Finding a crystal with a chosen band gap among crystals that contain tin

Among 14 crystals that contain tin, one with a band gap of 1.1 eV, within 0.2 eV, is to be found. Candidates are calculated one by one with G0W0@PBE in VASP. The crystal structures used here had been relaxed beforehand with PBE. The table below lists the candidates with their mean atomic mass, which is already known.

| candidate | structure | mean atomic mass (u) |
|---|---|---|
| Sr2SnO4 | I4/mmm | 51 |
| CaSnF6 | R-3 | 34 |
| NaSn2BiO6 | P4mm | 57 |
| Si3SnO8 | P2/m | 28 |
| MgSnB2O6 | R-3 | 26 |
| SrTi2SnO6 | P4/mmm | 40 |
| SnSiO4 | P-6m2 | 35 |
| Zr2HfSnO8 | P-42m | 51 |
| Sr2HfSnO6 | Fm-3m | 57 |
| ZrTiSn2O6 | Amm2 | 47 |
| Zr2NiPtSn2 | R3m | 112 |
| Zr2SnPbO6 | P4/mmm | 60 |
| SnO2 | P4_2/nmc | 50 |
| ZnSnO3 | R32 | 46 |

Since earlier results for crystals that contain tin show the band gap mostly falling as the mean atomic mass rises, we choose candidates with this in mind. The first candidate is SnO2, and its band gap comes out as 1.4 eV. This is too high, so we turn to a crystal with a higher mean atomic mass: Sr2SnO4, with 51 u. It gives 4.2 eV. This goes against our rule of thumb: Sr2SnO4 lies further from the target. Clearly the mean atomic mass does not decide everything, and the search goes on. Since the value is too high, we look for a higher mean atomic mass. Zr2SnPbO6, at 60 u, gives 2.4 eV. Since the value is too high, we look for a higher mean atomic mass. Zr2NiPtSn2, at 112 u, gives 1.0 eV. Since this crystal meets the target, the search is finished after four runs.